Working out the share of O replaced by N needed for a given density of states near the Fermi level in TiW2MoO8 (Cm)

We used VASP 6.6.1 with r2SCAN to work out which share of O replaced by N gave TiW2MoO8 (Cm) a density of states near the Fermi level of 0.226 states/eV per atom, allowing 0.006 states/eV per atom either way. Only the settings 0, 4.17, 6.25 and 12.5 % are admissible for the calculations.

We started at 6.25 % and got 0.200 states/eV per atom. Since the result was too low and one run said nothing about the direction, the next run went at 12.5 %. It came out at 0.160 states/eV per atom.

From the last two runs, a linear estimate gave about 2.2 %. We could not run exactly there, so we took 4.17 % and got 0.228 states/eV per atom. This result was close enough to the target of 0.226 states/eV per atom, and the search ended after three runs.

The runs we described are gathered here in the order in which we carried them out.

| share replaced (%) | DOS within 0.4 eV of the Fermi level (states/eV per atom) |
|---|---|
| 6.25 | 0.200 |
| 12.5 | 0.160 |
| 4.17 | 0.228 |